The question is: what biaxial strain in the (0001) plane brings the volume per atom of TaNb5N6 (P-62m) to 10.47 Å³, to within 0.02 Å³? The calculations use PBEsol in Quantum ESPRESSO. For this question, the set of allowed settings is fixed: -1.6, -0.8, 0, +0.8 and +1.6 %.

At 0 %, the first run gives 10.42 Å³.

The next run uses +1.6 % and gives 10.66 Å³. This choice follows from two facts: the value so far is too low, and stretching a crystal usually gives it more volume.

The results at 0 % and +1.6 % enclose the target. A run at +0.8 %, between them, gives 10.54 Å³.

The target of 10.47 Å³ lies between the results of 0 % and +0.8 %. These two settings are neighbours, so there is nothing left to try between them, and neither result is within the tolerance. The closer result belongs to 0 %, at 10.42 Å³. By linear interpolation, the target would be reached at about +0.33 %.